We are given 10 crystals of three elements. We look for one whose maximum atomic spin moment equals 3.46 μB to within 0.10 μB. Each candidate is calculated separately with PBEsol in Quantum ESPRESSO. Earlier calculations give the mean nearest-neighbour distance of each candidate. The table below lists these values.

```
candidate  structure  mean nearest-neighbour distance (Å)
Fe7Pd6Pt      P4/mmm                               2.6464
Li3VTe4        Pm-3m                               2.9467
V2FeSi       Heusler                               2.5097
MnAlNi2      Heusler                               2.4749
MnHgTe2        P-3m1                               2.8634
LaMg2Ni9        R-3m                               2.4841
MnPtTe2         Imm2                               2.7358
Co3Ir4Ru          P2                               2.5944
Fe2CoNi         Pmmm                               2.4724
Ti3GaO6           R3                               1.9591
```

Earlier results give us a guide for crystals of three elements. The mean nearest-neighbour distance and the maximum atomic spin moment mostly rise together in them. So a larger mean nearest-neighbour distance points to a larger maximum atomic spin moment.

First we take Fe7Pd6Pt. Its maximum atomic spin moment is 2.98 μB.

We are below the target. We therefore move to a larger mean nearest-neighbour distance. The candidate MnPtTe2 has 2.7358 Å and gives 3.41 μB.

This lies within the tolerance. The search therefore stops at this crystal.